## Finding a crystal with a chosen elastic constant C11 among crystals that contain lithium

We look for a crystal with an elastic constant C11 of 39.7 GPa, give or take 1.0 GPa, among 9 crystals that contain lithium. The calculations use r2SCAN+D3(BJ) in GPAW 26.7.0 and are done for one candidate at a time. For each candidate, the mean nearest-neighbour distance is available from earlier calculations, as listed here.

```
candidate     structure  mean nearest-neighbour distance (Å)
Li3Pb             Fm-3m                                2.853
Li3Ge             Fm-3m                                2.660
Li2Te      antifluorite                                2.799
LiMg2Ag         Heusler                                2.850
LiZnAs     half-Heusler                                2.538
LiAu          CsCl type                                2.663
LiHg          CsCl type                                2.837
LiMg          CsCl type                                2.944
Li3P              Fm-3m                                2.544
```

We can be guided by a trend seen before in crystals that contain lithium: those with a larger mean nearest-neighbour distance mostly have a lower elastic constant C11.

We start with LiZnAs. The calculation gives 119.0 GPa. The result is above the target. The next candidate should have a larger mean nearest-neighbour distance, so we take LiMg (2.944 Å) and obtain 40.0 GPa. The result fits the target of 39.7 GPa, so this is the crystal we wanted. In all, the search took two runs.